Among 13 films that contain molybdenum, we seek one whose maximum atomic spin moment is 2.228 μB, to within 0.090 μB. Runs in GPAW with PBEsol give the maximum atomic spin moment candidate by candidate. From earlier calculations, the candidates have the following mean nearest-neighbour distances:

| candidate | crystal structure | film | mean nearest-neighbour distance (Å) |
|---|---|---|---|
| VWMo3C5(010) | – | 14 Å, V at the surface | 2.119 |
| CrMo2Sn6(0001) | – | 7 Å, Mo at the surface | 2.804 |
| TaWMo3C5(010) | – | 14 Å, Ta at the surface | 2.150 |
| Ni3Mo2Si4(111) | – | 9 Å, Mo at the surface | 2.314 |
| Fe2Mo7(111) | – | 8 Å, Fe at the surface | 2.503 |
| Co3Mo(111) | Cu3Au type | 4.1 Å | 2.388 |
| CoMoSi(110) | half-Heusler | 7.8 Å | 2.304 |
| VMo2Si5Ge(010) | Cm | 6.8 Å | 2.541 |
| Co5Mo4Si6(110) | – | 9 Å, Mo at the surface | 2.301 |
| NbWMo3C5(010) | – | 14 Å, Nb at the surface | 2.151 |
| Fe7Mo2(001) | – | 13 Å, Mo at the surface | 2.443 |
| MnMo(010) | Cmmm | 8.5 Å | 2.545 |
| FeMoSi2(001) | P2_1 | 4.7 Å | 2.395 |

Among films that contain molybdenum, earlier results show that a larger mean nearest-neighbour distance mostly goes with a larger maximum atomic spin moment. This guides the choice.

For VWMo3C5(010), the first candidate, the calculation gives 0.675 μB. That is too low, so the next candidate has a larger mean nearest-neighbour distance: FeMoSi2(001), at 2.395 Å. It gives 1.786 μB. By a straight line through the last two results, the target lies near a mean nearest-neighbour distance of 2.505 Å. Closest among those left is Fe2Mo7(111) with 2.503 Å, and it gives 2.251 μB. This crystal meets the target of 2.228 μB. The search ends after three runs.